Finding a crystal with a chosen Debye temperature among crystals of the Cu3Au type that contain gold

The goal is to find which of 10 crystals of the Cu3Au type that contain gold has a Debye temperature of 179.7 K, within 7.0 K. The Debye temperature is calculated with MACE-MPA-0 in MACE 0.3.16, one candidate at a time.

Earlier calculations provide the mean nearest-neighbour distance of all candidates. These values are listed below.

| candidate | mean nearest-neighbour distance (Å) |
|---|---|
| Au3Pt | 2.909 |
| Ti3Au | 2.876 |
| Co3Au | 2.618 |
| AuPt3 | 2.836 |
| AuRh3 | 2.768 |
| NiAu3 | 2.849 |
| Fe3Au | 2.674 |
| Ni3Au | 2.617 |
| Zn3Au | 2.790 |
| Au3Pd | 2.905 |

Earlier results for crystals of the Cu3Au type that contain gold show a trend. Those with a larger mean nearest-neighbour distance mostly have a lower Debye temperature. We use this to guide the choice.

1. First, Co3Au is calculated. The result is 373.0 K.
2. The last result is above the target. So I looked for a larger mean nearest-neighbour distance. Ti3Au has a mean nearest-neighbour distance of 2.876 Å and gives 202.5 K.
3. This result is too high. So the next candidate should have a larger mean nearest-neighbour distance. I chose Au3Pd, with a mean nearest-neighbour distance of 2.905 Å. It gives 183.6 K.

The target of 179.7 K is met within the tolerance. The search over crystals took three runs.